We search 11 crystals that contain lanthanum for one with a volume per atom of 13.933 Å³ to within 0.100 Å³. Candidates are calculated one after another using CHGNet 0.3.0 in the chgnet package.

For all candidates, the mean atomic mass is known in advance, as given in the following table.

| candidate | mean atomic mass (u) |
|---|---|
| La2SO6 (C2/c) | 45.10 |
| La2In8Ir (P4/mmm) | 126.24 |
| LaVO4 (I4_1/amd) | 42.31 |
| La2FeBiO6 (R-3) | 63.86 |
| LaMn2Si2 (I4/mmm) | 60.99 |
| LaY3O6 (R3) | 50.16 |
| NaLaZr2O6 (Pmma) | 44.03 |
| LaNi4Cu (P-6m2) | 72.87 |
| BaLaSn2O6 (R32) | 60.97 |
| K2La2Ti3O10 (I4/mmm) | 38.80 |
| LaAl2FeO6 (I-42m) | 34.47 |

The choice of the next candidate follows a tendency seen in earlier results for crystals that contain lanthanum, where a higher mean atomic mass mostly goes with a larger volume per atom. The search begins with La2In8Ir. Its volume per atom is 25.839 Å³. Because this is too high, the search moves to La2SO6, a crystal with a lower mean atomic mass of 45.10 u. Its result is 13.928 Å³. This crystal is therefore the one that was sought, and the search ends after two runs.